Al (fcc): choosing the pressure to reach a target Fermi velocity

The target is a Fermi velocity of 14.76 ×10⁵ m/s for Al (fcc), with a tolerance of 0.01 ×10⁵ m/s. We vary the pressure and calculate each setting with PBE in FLEUR MaX-R8.1. Structural relaxation was done beforehand with r2SCAN. Only the settings 0, 3, 6 and 9 GPa can be computed, and the search is restricted to these values.

The first run, at 0 GPa, gives 14.88 ×10⁵ m/s. Because the first run already sat at the end of the range and came out too high, every remaining setting lies on one side of it. We therefore continued with 6 GPa and obtained 14.68 ×10⁵ m/s. Following a straight line through the last two runs leads to roughly 3.6 GPa. The closest available setting, 3 GPa, yields 14.76 ×10⁵ m/s. This meets the target of 14.76 ×10⁵ m/s within the tolerance, so no further runs are needed.